Calculations with G0W0@PBE in VASP, one candidate at a time, should find which of 9 crystals of space group I-4m2 has a minimum direct gap of 6.11 eV within 0.30 eV. The crystal structures come from an earlier relaxation with PBE.

The known mean atomic mass of all candidates appears in the following table.

```
candidate   mean atomic mass (u)
ZrTiO4                      33.8
KGaF4                       30.8
Si2Ge3Sn                    65.5
KInF4                       38.3
TaAlO4                      45.3
KAlF4                       23.7
AlIn2SbP2                   73.4
AlGa2SbAs2                  73.0
AlGa2As3                    65.2
```

Earlier results for crystals of space group I-4m2 guide the search. In these crystals, the minimum direct gap is mostly smaller when the mean atomic mass is higher.

We begin with KAlF4 and obtain 10.73 eV. This is too high, so the next candidate has a higher mean atomic mass: TaAlO4, with 45.3 u. It gives 4.16 eV. A straight line through the last two results puts the target at a mean atomic mass of about 38.9 u. Among the crystals left, KInF4 comes nearest with 38.3 u, and it gives 7.56 eV. The search ends here without a match. The results so far, together with the rule that guides the search, place the wanted crystal at a mean atomic mass between 38.3 u and 45.3 u, but none of the untried candidates falls in that range. The closest result is that of KInF4, at 7.56 eV.